For Cu2O (Pn-3m), a formation energy of −0.359 eV/atom is targeted, with a tolerance of 0.020 eV/atom. The share of Cu replaced by Ag is varied, and each setting is calculated with r2SCAN in the unnamed code. Only the settings 0, 25, 50, 75 and 100 % are accessible in the calculations.

Starting at 75 %, the calculation returns −0.259 eV/atom. This value is too high. A single run does not show which way to go, so a second run is made at 25 %. It gives −0.438 eV/atom. The last two runs suggest, by a linear estimate, a setting of about 47 %. The closest available one is 50 %. It gives −0.355 eV/atom. With this result, the target of −0.359 eV/atom is met within the tolerance. The search is complete.

All runs are collected in the following table. They appear in the order in which they were carried out.

```
share replaced (%)	formation energy (eV/atom)
75	-0.259
25	-0.438
50	-0.355
```